## Determination of the biaxial strain in the (001) plane yielding a specified strain normal to the plane for SnCO4 (I-4)

A strain normal to the plane of 3.7 %, within 0.4 %, was sought for SnCO4 (I-4) by varying the biaxial strain in the (001) plane. All runs were performed with PBE in VASP. Only the values -2.4, -1.2, +1.2 and +2.4 % can be sampled in the calculations.

The search was begun at +2.4 %, where -3.8 % was obtained. The result up to this point was too low. This, together with the fact that a crystal that is stretched in a plane usually gets thinner across it, led to +1.2 % being calculated next, and -1.9 % was obtained. By a linear estimate, the target is reached at about -2.3 %. The run at the nearest setting, -2.4 %, yielded 3.6 %. With this, the target was reached to within the tolerance after three runs in total.